We calculate the electron affinity of 8 films that contain sulfur with PBEsol+D3(BJ) in SIESTA 5.4.2, one candidate at a time, until one comes within 0.030 eV of 3.534 eV. The structures used here were relaxed beforehand with PBE.

From earlier calculations, the band gap of every candidate is already known:

```
candidate,crystal structure,film,band gap (eV)
MgZn3Se2S2(11-20),P3m1,8.0 Å,2.53
ZnS(11-20),R3m,5.8 Å,2.97
In2SeS2(100),C2,4.9 Å,0.73
Zn3HgS4(010),Cm,9.8 Å,1.99
Zn3Se2S(11-20),P3m1,8.0 Å,2.24
Zn5TeSeS3(100),Imm2,8.0 Å,1.65
LaSO(110),Cmce,5.4 Å,2.15
Mg2SeS(11-20),R3m,4.1 Å,2.97
```

For films that contain sulfur, earlier calculations suggest that as band gap rises, electron affinity tends to fall. The choice of the next candidate follows this trend.

For Mg2SeS(11-20), the first candidate, we get 3.104 eV.

The result is below the target. Next is MgZn3Se2S2(11-20), whose band gap is smaller at 2.53 eV, and it comes out at 3.538 eV.

This is the crystal we were looking for, and the search ends here.